The maximum zone-centre phonon frequency without LO shift of crystals that contain sulfur and the selection of a candidate

The question here is which of 11 crystals that contain sulfur has a maximum zone-centre phonon frequency without LO shift of 493.7 cm⁻¹, within 8.0 cm⁻¹. The maximum zone-centre phonon frequency without LO shift is calculated for one candidate at a time with rev-vdW-DF2 in VASP 6.6.1.

Values of the mean nearest-neighbour distance, known from earlier calculations, are collected below for all candidates.

| candidate | structure | mean nearest-neighbour distance (Å) |
|---|---|---|
| GaS | R-3m | 2.3513 |
| AlSnPS | P3m1 | 2.4463 |
| CrMoS4 | P-6m2 | 2.3507 |
| ReTeS | P6_3mc | 2.5115 |
| GeSnS2 | P4mm | 2.6151 |
| HfPtSe2S2 | P3m1 | 2.5205 |
| Ge2SeS | Amm2 | 2.4567 |
| HgSnS2 | R3m | 2.6073 |
| HfPtSe2S2 | Pm | 2.4880 |
| P2S3 | Pnma | 2.1627 |
| PdPtSe2S2 | P2_1 | 2.3087 |

As earlier results for crystals that contain sulfur show, those with a larger mean nearest-neighbour distance tend to have a lower maximum zone-centre phonon frequency without LO shift, which serves as a guide in choosing candidates. Starting with ReTeS, the calculation gives 370.3 cm⁻¹. With the value too low, CrMoS4 follows, having a smaller mean nearest-neighbour distance of 2.3507 Å. It gives 490.4 cm⁻¹. Since the result is close enough to the target of 493.7 cm⁻¹, this is the crystal sought, found after two runs.